### Selecting crystals that contain mercury by their bulk modulus

Among 12 crystals that contain mercury, we searched for one with a bulk modulus of 66.0 GPa to within 2.0 GPa. Each candidate was calculated in turn with PBEsol as implemented in VASP 6.6.1. For each candidate, the formation energy has been calculated previously. The values are collected below.

| candidate | structure | formation energy (eV/atom) |
|---|---|---|
| BeCd2HgS4 | Pmm2 | -0.5751 |
| CaHgF4 | P4/mmm | -2.6888 |
| Hg5SeS4 | I-4m2 | -0.1769 |
| Al2HgTe4 | I-4 | -0.3383 |
| Zn3HgSeS3 | R3m | -0.6063 |
| GaAgHg2Te4 | I-4 | -0.1818 |
| ZnHg2SeS2 | I-4m2 | -0.3645 |
| ZnCdHg2S4 | Amm2 | -0.4243 |
| HgSnTeSe | Pmm2 | -0.1986 |
| Be3HgSe2S2 | Pmm2 | -0.6899 |
| CdHg2Te3 | Imm2 | -0.2196 |
| HgCdTe2 | P-4m2 | -0.2584 |

For crystals that contain mercury, earlier results indicate that the bulk modulus is mostly lower where the formation energy is higher. The choice of candidates follows this trend.

1. We started with CdHg2Te3, which gave 41.8 GPa.
2. With the result below the target, we turned to Be3HgSe2S2, whose formation energy of -0.6899 eV/atom is lower. It yielded 78.0 GPa.
3. A linear estimate from the last two results places the target near a formation energy of -0.5340 eV/atom. The closest remaining candidate is BeCd2HgS4 (-0.5751 eV/atom), which gave 65.6 GPa.

It is therefore the crystal that was looked for. The search required three runs.